The task is to find, among 12 crystals that contain nitrogen, one with a density of 10.1 g/cm³ to within 0.3 g/cm³. Candidates are calculated one by one with PBEsol in the unnamed plane-wave code. The following table gives the known mean atomic mass of every candidate.

| candidate | structure | mean atomic mass (u) |
|---|---|---|
| TiNb3N4 | Pmm2 | 47.8 |
| AlGa4As4N | R3m | 62.0 |
| AlGa2BAs2N2 | Pc | 44.4 |
| Hf2AlN | P6_3/mmc | 99.5 |
| ZrHf2CN2 | P3m1 | 81.4 |
| HfNb2Ru3N6 | P3m1 | 62.6 |
| Hf8Mo4CN3 | P-3m1 | 116.6 |
| YSc2InN4 | I4/mmm | 43.7 |
| Al2GaInSbN3 | P1 | 50.3 |
| W2PN3 | Cm | 73.4 |
| Zr4Al2CN | P-3m1 | 55.6 |
| ZrN | rock salt | 52.6 |

Within crystals that contain nitrogen, earlier work shows that a higher density is mostly found together with a higher mean atomic mass, and candidates are chosen accordingly.

The first calculation, for AlGa2BAs2N2, yields 5.1 g/cm³.

The value lies below the target, so W2PN3, whose mean atomic mass of 73.4 u is higher, is calculated next, giving 11.2 g/cm³.

A straight line through the last two results puts the target at a mean atomic mass of about 68.2 u. Of the candidates left, HfNb2Ru3N6 comes nearest (62.6 u), and it gives 10.1 g/cm³.

As the value meets the target of 10.1 g/cm³ within the tolerance, the search ends with this crystal.